The target is a density of 11.185 g/cm³ for WSiGe (I4mm), with a tolerance of 0.030 g/cm³. The setting varied is biaxial strain in the (001) plane, and each point is calculated with PET-OMat-S in UPET 0.3.1. The accessible settings are limited to -2, -1, 0, +1 and +2 %.

Starting from 0 % gives 10.846 g/cm³. Because stretching a crystal usually lowers its density, a value that is too low points to −2 % as the next setting. That run gives 11.178 g/cm³. This is within the tolerance, so the search ends after two runs.